The mean nearest-neighbour distance of Cu3Pt (Cu3Au type) as a function of thickness of a film with (111) faces

At what thickness of a film with (111) faces would the mean nearest-neighbour distance of Cu3Pt (Cu3Au type) reach 2.5672 Å, within 0.0020 Å? Calculations with PBEsol in Quantum ESPRESSO 7.5 were used to find out. Only a fixed set of settings was available for the simulations: 4.2, 6.4, 8.5 and 10.6 Å.

The search began at 8.5 Å, which gave 2.5602 Å.

The first value was too low. Without knowing which way to move, we ran a second calculation at 10.6 Å, which gave 2.5679 Å. This matched 2.5672 Å closely enough, and the search was complete.